Minimum optical phonon frequency of Ba3ZrSn2O9 (P4/mmm) as a function of biaxial strain in the (001) plane

At which biaxial strain in the (001) plane does the minimum optical phonon frequency of Ba3ZrSn2O9 (P4/mmm) reach 60.64 cm⁻¹, within 0.70 cm⁻¹? PBE calculations in VASP 6.6.1 are used to find out. Only -1.2, 0, +1.2 and +2.4 % can be used as settings for the runs.

Starting from 0 % gives 70.37 cm⁻¹. The value is above the target. To see the direction of change, the next run is at +2.4 %, which gives 60.85 cm⁻¹. This is within the tolerance, so the search ends after two runs.